**Candidates among crystals that contain niobium with a prescribed formation energy**

Here the aim was a formation energy of -0.41 eV/atom, within 0.03 eV/atom, among 15 crystals that contain niobium. Each candidate was calculated in turn at the PBE level in GPAW.

Earlier calculations provide the mean nearest-neighbour distance for every candidate, as given below.

| candidate | structure | mean nearest-neighbour distance (Å) |
|---|---|---|
| HfTaNb2Si4 | Pmm2 | 2.632 |
| Ta3NbP4 | Pmmm | 2.515 |
| Ta2NbSi6 | C222 | 2.586 |
| NaSc2NbO6 | P4mm | 2.017 |
| NbVAs4 | Cm | 2.583 |
| TaNbB2 | R-3m | 2.302 |
| HfTaNbC3 | I4mm | 2.241 |
| TaNbN2 | Cm | 2.227 |
| NbSi2 | P6_422 | 2.589 |
| Ta5NbC6 | P-3m1 | 2.235 |
| Nb2BiAsS4 | P-3m1 | 2.538 |
| TaNbVC3 | P3m1 | 2.176 |
| NbRuC | P-62m | 2.338 |
| Ti2NbVSi4 | Pmmm | 2.559 |
| NbRuB | P-62m | 2.362 |

Among crystals that contain niobium, a larger mean nearest-neighbour distance has mostly gone with a higher formation energy in earlier results. The search was guided by this relation.

1. With TaNbN2 as the first candidate, the formation energy is -1.15 eV/atom.
2. Being too low, the value calls for a larger mean nearest-neighbour distance. For Ta3NbP4, with 2.515 Å, the result is -0.50 eV/atom.
3. Following the linear estimate of about 2.555 Å for the mean nearest-neighbour distance, the next candidate was Ti2NbVSi4 (2.559 Å), which yields -0.42 eV/atom.

Accordingly, this is the crystal being sought, found after three runs.